Matching a set maximum zone-centre phonon frequency without LO shift: survey of crystals of the Cu3Au type

The task is to find which of 10 crystals of the Cu3Au type has a maximum zone-centre phonon frequency without LO shift of 150.3 cm⁻¹, to within 3.0 cm⁻¹. The maximum zone-centre phonon frequency without LO shift is calculated for one candidate at a time with LDA in GPAW. Values of volume per atom from earlier calculations are available for all candidates and are given here.

| candidate | volume per atom (Å³) |
|---|---|
| LaSn3 | 25.7 |
| BaIn3 | 28.4 |
| LiIn3 | 21.3 |
| LuIn3 | 22.1 |
| Pd3Pt | 14.3 |
| Au3Pt | 16.3 |
| Al3Rh | 13.9 |
| YSn3 | 24.2 |
| CaIn3 | 23.6 |
| AuRh3 | 14.2 |

Earlier results for crystals of the Cu3Au type show that those with a larger volume per atom mostly have a lower maximum zone-centre phonon frequency without LO shift. This guides the choice of candidates.

First candidate: AuRh3, giving a maximum zone-centre phonon frequency without LO shift of 219.5 cm⁻¹.

Being too high, this points towards a larger volume per atom. The candidate LiIn3, with a volume per atom of 21.3 Å³, gives 229.6 cm⁻¹.

Contrary to the rule of thumb, LiIn3 took the value further from the target, which shows that more than the volume per atom is involved. Being too high, this points towards a larger volume per atom. The candidate BaIn3, with a volume per atom of 28.4 Å³, gives 127.1 cm⁻¹.

The straight line through the two latest results meets the target at a volume per atom of about 26.8 Å³. Among the remaining crystals LaSn3, with 25.7 Å³, is closest, and its result is 151.8 cm⁻¹.

This crystal meets the requirement, and no further candidates need checking.